# A crystal with a chosen electron affinity among films that contain selenium

We search 9 films that contain selenium for an electron affinity of 1.88 eV, within 0.04 eV, calculating one candidate at a time with PBE in CP2K 2026.2. The geometries come from an earlier relaxation with PBEsol.

Known from earlier work, the band gap of each candidate is shown below.

```
candidate           crystal structure                    film  band gap (eV)
CuAgSnSe3(010)                     Cm                   4.1 Å            0.6
Ge2TeSe(11-20)                    R3m                   8.1 Å            0.6
Mg5Zn5Se6O4(11-20)                  –  10 Å, O at the surface            1.8
La2SeO2(11-20)                  P-3m1                   6.1 Å            1.9
Pb5TeSe4(100)                    C2/m                  12.6 Å            0.7
TaInSe2S2(001)                 P2_1/c                  12.7 Å            0.3
SnPbSeS(11-20)                   P3m1                   6.2 Å            0.7
Sn2Sb2Te4Se(010)                   Cm                   6.1 Å            0.5
Pb4SeS3(11-20)                   R-3m                   8.4 Å            1.2
```

Within films that contain selenium, earlier results link a larger band gap to a smaller electron affinity in most cases. This points the search to the next candidate. We begin with TaInSe2S2(001). Its electron affinity comes out as 5.53 eV. The result is above the target. We turn to Mg5Zn5Se6O4(11-20), whose band gap is larger at 1.8 eV, and obtain 3.61 eV. Since the value exceeds the target, La2SeO2(11-20) follows, with a larger band gap of 1.9 eV. It yields 1.89 eV. Its value matches the target of 1.88 eV within the tolerance, so this is the crystal the search looked for.